Using PBEsol as run in Quantum ESPRESSO, calculations are performed for MgAl2C2 (P-3m1) at several values of the biaxial strain in the (11-20) plane until its density lies within 0.01 g/cm³ of 3.06 g/cm³. Runs can be carried out only at -2.4, -1.6, -0.8 and 0 %, so the answer has to be found among these settings.

As a starting point, a run at 0 % yields 2.98 g/cm³. So far the value is too low. Since stretching a crystal usually lowers its density, the next setting should lie on the side that corrects this, and -0.8 % was chosen. It gave 3.02 g/cm³. A straight line through the last two results reaches the target at about -1.60 %. The nearest available setting is -1.6 %, which gives 3.06 g/cm³. This is close enough to the target to end the search, which took three runs in total.